At which biaxial strain in the (010) plane does the maximum zone-centre phonon frequency without LO shift of WMo (Cmmm) reach 234.0 cm⁻¹, within 1.0 cm⁻¹? We answer this with calculations using PBE in Quantum ESPRESSO. Runs are available at -1.5, -0.75, 0, +0.75 and +1.5 % and at no other settings.

Starting at -0.75 %, the calculation returns 248.4 cm⁻¹.

We are above the target, so we need a second point to see the trend. At -1.5 % we get 253.7 cm⁻¹.

Drawing a straight line through the last two results, we expect the target near +1.29 %. We run at +1.5 %, the closest setting we can use, and get 233.6 cm⁻¹.

We are now close enough to the target of 234.0 cm⁻¹, and the search is complete after three runs.